# Finding the share of Mg replaced by Ca that gives Mg4CdO5 (Immm) a target formation energy

At which share of Mg replaced by Ca does the formation energy of Mg4CdO5 (Immm) come to -2.438 eV/atom, within 0.005 eV/atom? Calculations with MACE-MPA-0 in MACE 0.3.16 answer the question. For this question, the data set offers runs at 0, 25, 50, 75 and 100 % and nowhere else.

The search begins at 50 %, which gives -2.544 eV/atom. Since the value is too low and one run gives no direction, the next run goes to 75 %. It returns -2.610 eV/atom. A straight line through the last two runs reaches the target at about 10 %. The nearest available setting is 0 %, which gives -2.440 eV/atom. With -2.440 eV/atom at 0 %, the result lies within the tolerance, and the search ends after three runs.

This table collects the runs described so far and keeps their order of execution.

```
share replaced (%)  formation energy (eV/atom)
50                                      -2.544
75                                      -2.610
0                                       -2.440
```